### The biaxial strain in the (0001) plane needed for a target minimum direct gap in GaN (wurtzite)

The question for this entry: at which biaxial strain in the (0001) plane does the minimum direct gap of GaN (wurtzite) reach 1.68 eV, within 0.02 eV? We answer it with PBEsol calculations in VASP 6.6.1. Only 0, +1, +2 and +3 % are available as settings for a run.

The first run, at +1 %, gives 1.81 eV. We are above the target and do not yet know which way to move. So the next run is at +2 %, which gives 1.67 eV. That is close enough to 1.68 eV to count, so the search ends after two runs.